I am looking for the pressure at which the change in volume per atom of SrO (CsCl type) comes to −11.95 % (within 0.50 %), using MACE-MPA-0+D3(BJ) in MACE 0.3.16. Runs are possible only at 5, 10, 15 and 20 GPa, so the answer has to come from these settings.

I started at 10 GPa, which gives −8.55 %. That is too high, but from one run I cannot yet say which way the setting should change. A second run at 15 GPa gives −11.68 %. With that, the target of −11.95 % is met within the tolerance, after two runs in total.